# How a crystal with a target minimum direct gap is picked out from crystals that contain fluorine

The question is which of 9 crystals that contain fluorine has a minimum direct gap of 6.754 eV, within 0.200 eV. It is answered by calculating the minimum direct gap of the candidates one by one, with PBEsol in Quantum ESPRESSO 7.5. The crystal structures used here had been relaxed beforehand with a different method, PBE. Before the search is started, the mean atomic mass is known for every candidate, as shown below.

\begin{tabular}{lrr}
\hline
candidate & structure & mean atomic mass (u) \\
\hline
BaSrCl2F2 & Imma & 55.6 \\
PbF2 & fluorite & 81.7 \\
MgF2 & rutile & 20.8 \\
Li2ZrF6 & P-31m & 24.3 \\
Rb4PdPtF12 & R-3m & 48.4 \\
CaF2 & fluorite & 26.0 \\
KF & rock salt & 29.0 \\
Pb2ClOF & Cmme & 97.0 \\
Cs4PdPtF12 & R-3m & 59.0 \\
\hline
\end{tabular}

In earlier results for crystals that contain fluorine, crystals with a higher mean atomic mass mostly showed a smaller minimum direct gap. Candidates are therefore picked with this trend in mind.

The search is started with PbF2. Its minimum direct gap comes out as 4.461 eV. A lower mean atomic mass should bring the value up, so Cs4PdPtF12 is chosen, with 59.0 u. Its result is 1.638 eV. With Cs4PdPtF12, the search has moved away from the target, contrary to the rule of thumb. Mean atomic mass is thus only a rough guide, and further candidates are tried. A lower mean atomic mass should bring the value up, so MgF2 is chosen, with 20.8 u. Its result is 6.702 eV. The target, 6.754 eV, is met within the tolerance, so the search ends with this crystal after three runs.